## Selecting films that contain magnesium by density of states near the Fermi level

Among 11 films that contain magnesium, one with a density of states near the Fermi level of 0.385 states/eV per atom within 0.010 states/eV per atom is sought. PBEsol calculations in VASP treat one candidate at a time.

Known mean nearest-neighbour distance of the candidates, from earlier calculations:

| candidate | crystal structure | film | mean nearest-neighbour distance (Å) |
|---|---|---|---|
| MgAg3(100) | I4/mmm | 10.2 Å | 2.84 |
| MgGaIn2(110) | I-4m2 | 8.8 Å | 3.08 |
| Mg2Ag(001) | – | 10 Å, Mg at the surface | 2.81 |
| Mg2PtSi(10-10) | – | 7 Å, Mg at the surface | 2.54 |
| MgIn2(010) | C2/m | 8.7 Å | 3.17 |
| MgCuS2(100) | C2/m | 13.3 Å | 2.36 |
| MgMnS2(001) | – | 10 Å, Mn at the surface | 2.50 |
| MgScPtSi(10-10) | P6_3mc | 11.2 Å | 2.56 |
| Mg2ScAg3(110) | – | 7 Å, Mg at the surface | 2.82 |
| MgCuSb(110) | half-Heusler | 8.7 Å | 2.61 |
| MgAlAg(001) | – | 10 Å, Al at the surface | 2.80 |

In earlier results for films that contain magnesium, those whose mean nearest-neighbour distance is larger mostly have a higher density of states near the Fermi level. The selection follows this rule, restricted to films that contain magnesium.

Starting with MgCuSb(110), the calculated density of states near the Fermi level is 0.168 states/eV per atom.

Below target, so a larger mean nearest-neighbour distance is needed. MgAg3(100), at 2.84 Å, gives 0.391 states/eV per atom.

The search stops here, since this crystal meets the target. Total: two runs.